At which biaxial strain in the (110) plane does KLaZrSnO6 (I-4) reach a density of 6.00 g/cm³, within 0.02 g/cm³? We determine this by r2SCAN calculations with VASP. Keep in mind that calculations are possible at -2, -1, 0, +1 and +2 % and at no other settings.

The first run, at +1 %, gives 5.84 g/cm³.

Known from physics: stretching a crystal usually lowers its density. With the current value too low, the search moves to 0 % and obtains 5.91 g/cm³.

A straight line through the last two runs reaches the target at about -1.3 %. The nearest available setting is -1 %, which gives 5.99 g/cm³.

That is close enough to the target, and no further run is needed.

For reference, all runs are collected in the following table in the order they were carried out.

| strain (%) | density (g/cm³) |
|---|---|
| 1 | 5.84 |
| 0 | 5.91 |
| -1 | 5.99 |